# Matching a target maximum atomic spin moment within a set of crystals that contain manganese

Among 12 crystals that contain manganese, we look for one with a maximum atomic spin moment of 4.02 μB within 0.08 μB, calculating the maximum atomic spin moment with HSE06 in the unnamed code for one candidate at a time.

The following table shows the mean nearest-neighbour distance of each candidate, taken from earlier calculations.

```
candidate,mean nearest-neighbour distance (Å)
MnCoIrGe (F-43m),2.582
MnTe (zinc blende),2.780
MnSnO3 (R-3),2.055
MnCu3Se2S2 (Cmm2),2.275
MnFe7 (Fm-3m),2.654
Mn2GaAgTe4 (I-42m),2.693
Sr2MnO3 (Immm),2.136
Sr4MnCuO6 (C2/m),2.075
La2MnCdO6 (R-3),2.028
MnCoAuGe (F-43m),2.719
MnRu5Sn6 (C2/m),2.678
MnNiF6 (R-3),1.828
```

The choice follows a trend from earlier results for crystals that contain manganese: where the mean nearest-neighbour distance is larger, the maximum atomic spin moment is mostly larger as well.

We calculate Sr4MnCuO6 first and obtain 3.29 μB.

To bring the result up, we take a crystal with a larger mean nearest-neighbour distance, namely MnCu3Se2S2 at 2.275 Å. Its result is 3.23 μB.

The result for MnCu3Se2S2 goes against the rule of thumb and away from the target, showing that the mean nearest-neighbour distance does not settle the question alone. We continue with MnFe7, whose mean nearest-neighbour distance is larger at 2.654 Å, because the last result is too low. This yields 3.97 μB.

With this value within the tolerance, the search has found its crystal after three runs.